**Finding the number of layers that gives PbBr2 (R-3m) a chosen minimum direct gap**

The aim here is to find the number of layers at which PbBr2 (R-3m) has a minimum direct gap of 3.01 eV, within 0.03 eV. The minimum direct gap was calculated with rVV10 in the unnamed code. Runs could be performed only at 1, 2, 3 and 5 layers.

A first run at 2 layers gives 2.56 eV.

This is too low, and a single run does not show in which direction to move, so a second run was made at 1 layer. It gives 3.03 eV. This is within the tolerance of the target, and the search ends here.